We want the pressure at which LiCl (wurtzite) has a band gap of 6.777 eV, give or take 0.020 eV. I used r2SCAN in GPAW 26.7.0 to find it. The settings available to me are 0, 1, 2, 3 and 4 GPa, and nothing in between.

At 0 GPa, the first result is 6.641 eV. Since the first run already used a setting at the end of the range, there was nowhere to go but back. Its value had been too low. I moved to 1 GPa. That run gives 6.765 eV. This is close enough to 6.777 eV. The search ends after two runs.